### Finding the biaxial strain in the (11-20) plane at which YAl5N6 (P3m1) reaches a target volume per atom

The aim of this part is to find the biaxial strain in the (11-20) plane at which the volume per atom of YAl5N6 (P3m1) reaches 11.744 Å³, to within 0.040 Å³, using PET-OMat-S+D3(BJ) calculations in UPET 0.3.1. Only the settings 0, +1.5, +3 and +4.5 % were available for the runs.

A first run was made at +3 % and gave 12.000 Å³. It is known that stretching a crystal usually gives it more volume. As the current value was too high, this pointed towards 0 %, and that run returned 11.492 Å³. From a linear estimate based on the last two runs, the target should be reached at about +1.5 %. Running at the nearest available setting, +1.5 %, gives 11.733 Å³. This meets the target of 11.744 Å³ within the tolerance, which brought the search to an end.

All the runs discussed so far are summarised below in the sequence in which they were performed.

| strain (%) | volume per atom (Å³) |
|---|---|
| 3 | 12.000 |
| 0 | 11.492 |
| 1.5 | 11.733 |